# Finding the biaxial strain in the (111) plane at which MgAu (CsCl type) reaches a given volume per atom

We wish to determine the biaxial strain in the (111) plane for which MgAu (CsCl type) has a volume per atom of 18.6 Å³, allowing a tolerance of 0.1 Å³. Each trial is a calculation with PBE, carried out in SIESTA 5.4.2. The search is restricted to the settings at which runs can be performed, namely -3, -1.5, 0, +1.5 and +3 %.

The calculation at 0 %, our starting point, gives 18.1 Å³. As the value found so far is too low and stretching a crystal usually gives it more volume, the search continues with +3 %. The result at this setting is 18.9 Å³. From a linear estimate based on the last two runs, the target should be reached at about +1.9 %. The run at +1.5 %, the nearest possible setting, gives 18.5 Å³. The result is within the tolerance, so the target of 18.6 Å³ is met and no further runs are needed.